Target: a band gap of 1.5 eV, within 0.1 eV. Candidates: 12 crystals that contain selenium. Each is calculated in turn with HSE06 in VASP 6.6.1. The crystal structures had been relaxed with PBE before these calculations. Known mean atomic masses of the candidates:

```
candidate           mean atomic mass (u)
MgPbTeSe (R3m)                    109.52
GeBi2Te2Se2 (Pmm2)                129.10
La4Se3N2 (Pnnm)                    91.17
SrCuBiSe3 (Cmcm)                   99.51
CuSbSe2 (Pnma)                     85.81
CdHgTeSe (P3m1)                   129.89
BaV2PbSe6 (P-6m2)                  92.02
Mn2ZnCdSe4 (Pm)                    75.44
Pb5Se3S2 (R-3m)                   133.70
Hg4Te3Se (R3m)                    158.02
ZrSeS (I2_12_12_1)                 67.42
CdPbSe2 (R-3m)                    119.39
```

Earlier results cover crystals that contain selenium. Within this group, the band gap is mostly smaller when the mean atomic mass is higher. This trend guides the next choice.

First, Hg4Te3Se is tried. Its band gap is 0.0 eV. The result falls short. The search moves to a lower mean atomic mass. The candidate is MgPbTeSe, at 109.52 u. The result is 1.0 eV. By a straight line through the last two points, the target needs a mean atomic mass of about 85.27 u. Of the remaining crystals, CuSbSe2 is closest with 85.81 u. It yields 1.3 eV. A straight line through the last two results puts the target at a mean atomic mass of about 70.00 u. Among those left, ZrSeS comes nearest, at 67.42 u. It gives 2.6 eV. A linear estimate from the last two results gives a mean atomic mass of about 82.98 u. The closest remaining candidate is Mn2ZnCdSe4, with 75.44 u. Its result is 1.5 eV. The tolerance is met. This crystal is the result of the search.